The aim is to locate the biaxial strain in the (001) plane for which SiGe (Pmm2) has a maximum zone-centre phonon frequency without LO shift of 466 cm⁻¹, accurate to 2 cm⁻¹, and GPAW 26.7.0 calculations at the LDA level serve this purpose. In practice this question can only be addressed at -1.5, 0, +1.5 and +3 %, since these are the only settings at which runs are possible.

Starting at +3 %, one obtains 452 cm⁻¹.

A value that is too low at the very end of the range leaves only the settings on one side to be tried, and the search accordingly moved to 0 %, where the result was 477 cm⁻¹.

A linear estimate based on the two latest runs gives roughly +1.3 %, and the calculation at the closest available setting, +1.5 %, returns 467 cm⁻¹.

As this result falls within the tolerance around the target of 466 cm⁻¹, the search stopped at this point.